### Searching among crystals that contain carbon for a chosen minimum optical phonon frequency

One at a time, 10 crystals that contain carbon are examined with PBE in the unnamed plane-wave code to find a crystal whose minimum optical phonon frequency comes to 208.86 cm⁻¹, within 5.00 cm⁻¹. The table below lists the candidates together with their volume per atom, as obtained in earlier calculations.

```json
[
  {"candidate": "CdCO3", "structure": "R-3c", "volume per atom (Å³)": 12.000},
  {"candidate": "TaNb3C3", "structure": "R3m", "volume per atom (Å³)": 12.501},
  {"candidate": "Ni3HgC", "structure": "Pm-3m", "volume per atom (Å³)": 11.679},
  {"candidate": "Nb2AlC", "structure": "P6_3/mmc", "volume per atom (Å³)": 14.666},
  {"candidate": "Fe4C", "structure": "Pm-3m", "volume per atom (Å³)": 10.632},
  {"candidate": "Si4Ge4SnC", "structure": "Imm2", "volume per atom (Å³)": 20.636},
  {"candidate": "NiCO3", "structure": "R-3c", "volume per atom (Å³)": 9.232},
  {"candidate": "HfTa3C4", "structure": "Pm-3m", "volume per atom (Å³)": 11.491},
  {"candidate": "TaMoC2", "structure": "P4/mmm", "volume per atom (Å³)": 10.823},
  {"candidate": "GeSnC6", "structure": "P-42m", "volume per atom (Å³)": 9.576}
]
```

For crystals that contain carbon, earlier work suggests a general tendency: where the volume per atom is larger, the minimum optical phonon frequency is mostly lower. The search makes use of this. For Fe4C, the first crystal examined, the result is 153.81 cm⁻¹. The result falls short of the target, and the search turns to a smaller volume per atom. The choice is NiCO3, at 9.232 Å³, which yields 208.88 cm⁻¹. This crystal fulfils the requirement, and no further candidates need to be examined.